## Which biaxial strain in the (001) plane brings Si5SnC6 (Cm) to the target minimum direct gap?

We want the biaxial strain in the (001) plane that brings the minimum direct gap of Si5SnC6 (Cm) to 2.61 eV, allowing 0.01 eV either way. Calculations with GFN1-xTB in tblite 0.8.0 settle this. The settings we can compute are limited to -3.6, -2.4, -1.2 and 0 %.

To begin with, we calculate at 0 % and get 2.89 eV.

A first run at the outermost setting gave a value that was too high. The only way to go from there is toward the other end, so we tried -2.4 % next and got 2.75 eV.

That moved in the right direction, though not far enough. The next run is at -3.6 %, further on, and gives 2.61 eV.

With that, the result is within the tolerance and the search is done.

For reference, here are all the runs described above, in the order we made them.

| strain (%) | minimum direct gap (eV) |
|---|---|
| 0 | 2.89 |
| -2.4 | 2.75 |
| -3.6 | 2.61 |